The task: find the share of Se replaced by Te at which Mo4Se3S5 (Pm) has a lattice parameter c of 12.340 Å, give or take 0.030 Å. Each trial is a PBE+D3(BJ) calculation run in VASP. The available settings are limited to 0, 33.3, 66.7 and 100 %.

We start at 100 %. The result is 12.847 Å. We began at one end of the range and got a value above the target. The search can only continue in one direction now. Trying 33.3 % gives 12.496 Å.

A linear estimate from the last two runs puts the target at roughly 4 %. The nearest setting we can use is 0 %, which gives 12.344 Å. The result falls within the tolerance, so the search is finished after three runs.